## Finding the biaxial strain in the (0001) plane that gives YSc6N7 (R-3m) a target density

The density of YSc6N7 (R-3m) should come to 4.738 g/cm³, within 0.005 g/cm³. I search over the biaxial strain in the (0001) plane, with PBEsol in VASP. My choice is limited to -1.5, -1, -0.5 and 0 %.

I begin with −0.5 % and get 4.699 g/cm³. The value so far is too low. Since stretching a crystal usually lowers its density, I moved to −1 %, which gave 4.736 g/cm³. That is within the tolerance, so I stop here.